## Which of the films with (111) faces has the ionisation energy we need

Goal: find, among 10 films with (111) faces, a crystal whose ionisation energy is 6.3 eV give or take 0.1 eV. Method: PBEsol, code: GPAW 26.7.0, one crystal per run. The atomic positions and cell shapes used here were obtained earlier with PBE.

Before starting, it helps to have the band gap of each candidate at hand. These values come from earlier calculations:

| candidate | crystal structure | film | band gap (eV) |
|---|---|---|---|
| Cs2PbCl6(111) | Fm-3m | 12.5 Å | 1.525 |
| BaF2(111) | fluorite | 10.8 Å | 6.119 |
| Ca2BrF3(111) | – | 13 Å, Br at the surface | 4.161 |
| CdF2(111) | fluorite | 15.8 Å | 2.875 |
| Rb2TiCl6(111) | Fm-3m | 17.7 Å | 2.184 |
| CaF2(111) | – | 13 Å, F at the surface | 6.639 |
| Si(111) | diamond | 15.8 Å, H-capped | 0.885 |
| TeS3(111) | Im-3m | 9.6 Å | 0.164 |
| Cu2O(111) | Pn-3m | 7.5 Å | 0.523 |
| Rb2SnBr6(111) | Fm-3m | 19.1 Å | 1.347 |

Earlier results tell us that for films with (111) faces, the ionisation energy is mostly higher when the band gap is larger. That guides the choice here.

We start with CaF2(111), which gives 8.1 eV.

Above target, so we go to Ca2BrF3(111), whose band gap is smaller at 4.161 eV. Result: 7.5 eV.

Too high. The next candidate is Rb2TiCl6(111), with a smaller band gap of 2.184 eV, and it gives 6.7 eV.

A linear estimate from the last two results points to a band gap of about 1.195 eV. The closest remaining candidate is Rb2SnBr6(111), at 1.347 eV. It gives 6.3 eV.

This is within the tolerance, so the search ends with this crystal after four runs.